A search of crystals of four elements for a prescribed elastic constant C11

Among 15 crystals of four elements, we seek a crystal whose elastic constant C11 equals 253.27 GPa to within 10.00 GPa. Candidates are calculated one after the other with PET-OMat-S, using UPET 0.3.1. Values of the mean nearest-neighbour distance are available for every candidate from prior calculations. They are given in the table.

| candidate | mean nearest-neighbour distance (Å) |
|---|---|
| BaFe2AsP (I4mm) | 2.462 |
| Al4Co2RhRu (I4/mmm) | 2.524 |
| ZnAlPS (R3m) | 2.337 |
| AgPdPt4Sn2 (R3m) | 2.769 |
| Ba2NbAlO6 (P4/mmm) | 2.164 |
| Al2AgSn2Sb (P-6m2) | 2.922 |
| LaZn2SnAs (P4/nmm) | 2.759 |
| Li2Cd2AsN (R3m) | 2.369 |
| Nb4CrC2N3 (P-6m2) | 2.196 |
| Cu2GeAsP (P4mm) | 2.497 |
| Y2FeRuSi2 (P-4m2) | 2.573 |
| TiTaNb4N6 (P3m1) | 2.182 |
| MnInNiPd (F-43m) | 2.706 |
| PrVSO2 (P4/mmm) | 2.249 |
| Hf5TaSi2C4 (P-3m1) | 2.351 |

In earlier results for crystals of four elements, the mean nearest-neighbour distance and the elastic constant C11 mostly move in opposite directions, a larger mean nearest-neighbour distance corresponding to a lower elastic constant C11. This trend directs the search.

The first candidate is ZnAlPS, whose elastic constant C11 comes out as 135.24 GPa. Since the value is too low, the search moves to a smaller mean nearest-neighbour distance and takes Ba2NbAlO6 (2.164 Å), which yields 280.47 GPa. By a linear estimate, the target corresponds to a mean nearest-neighbour distance of about 2.196 Å. The candidate nearest to this, Nb4CrC2N3 at 2.196 Å, yields 547.60 GPa. Against the expected tendency, Nb4CrC2N3 lies further from the target than the previous candidate. The mean nearest-neighbour distance is thus not the only factor, and the search goes on. Since the value is too high, the search moves to a larger mean nearest-neighbour distance and takes PrVSO2 (2.249 Å), which yields 246.58 GPa. Since this crystal matches the target of 253.27 GPa, the search concludes with it.